The formation energy of crystals of space group P2_1 and the search for a target value

Sought: a crystal among 9 crystals of space group P2_1 with a formation energy of -0.9209 eV/atom, to within 0.0500 eV/atom. Calculations use LDA in CP2K, one candidate after another.

The following values of mean nearest-neighbour distance for the candidates come from earlier calculations.

| candidate | mean nearest-neighbour distance (Å) |
|---|---|
| Ge5Pb | 2.490 |
| ZnTeH4N2 | 1.356 |
| SiGeN2O | 1.682 |
| Ge5Sn | 2.476 |
| SiGe5 | 2.422 |
| Si3GeC2 | 1.967 |
| Zn2SiGeN4 | 1.825 |
| Mg2SiGeN4 | 1.838 |
| ScGaInN3 | 1.998 |

Earlier results for crystals of space group P2_1 link mean nearest-neighbour distance and formation energy: where the mean nearest-neighbour distance is larger, the formation energy is mostly higher. This rule guides the search. First up is SiGeN2O, with a result of -1.4345 eV/atom. The value falls short, so the next candidate has a larger mean nearest-neighbour distance: Si3GeC2 (1.967 Å), giving 0.1539 eV/atom. By a straight line through the last two results, the target lies at a mean nearest-neighbour distance of roughly 1.774 Å. Next is Zn2SiGeN4 (1.825 Å), with a result of -0.8603 eV/atom. After three runs, the search ends without a match. The results and the search rule point to a mean nearest-neighbour distance between 1.682 Å and 1.825 Å, and none of the remaining untried candidates lies in that range. The closest was Zn2SiGeN4, with -0.8603 eV/atom.